Of 13 crystals that contain nitrogen, one with a shear modulus of 94.1 GPa, within 4.0 GPa, is sought. Each candidate is calculated in turn with MACE-MPA-0 in MACE.

Earlier calculations give the following values of formation energy for the candidates.

| candidate | formation energy (eV/atom) |
|---|---|
| Ta3Nb5N8 (P3m1) | -1.09 |
| ZrHfTiN3 (P3m1) | -1.76 |
| Ti3AlN4 (R-3m) | -1.60 |
| Nb4CN3 (Pm-3m) | -0.81 |
| VAlN2 (P-4m2) | -0.96 |
| Th2CoN3 (Immm) | -1.32 |
| V4CN3 (Pmmm) | -0.91 |
| LuInN2 (P4/mmm) | -0.84 |
| HfW2CN2 (P-3m1) | -0.62 |
| Cs2Mg3SeN2 (P6/mmm) | -0.23 |
| Zr4AlN3 (P6_3/mmc) | -1.39 |
| MgSnN2 (P3m1) | -0.30 |
| Ti2Cr2CN3 (Cmm2) | -0.98 |

The choice is guided by earlier results for crystals that contain nitrogen, in which those with a higher formation energy mostly have a lower shear modulus.

1. First, Th2CoN3. Result: 78.5 GPa.
2. The result falls short of the target. Next: Ti3AlN4, whose formation energy is lower (-1.60 eV/atom). Result: 147.9 GPa.
3. A straight line through the last two results puts the target at a formation energy of about -1.38 eV/atom. Nearest among those left: Zr4AlN3 (-1.39 eV/atom), which gives 95.8 GPa.

The target is 94.1 GPa, and this crystal meets it. Total: three runs.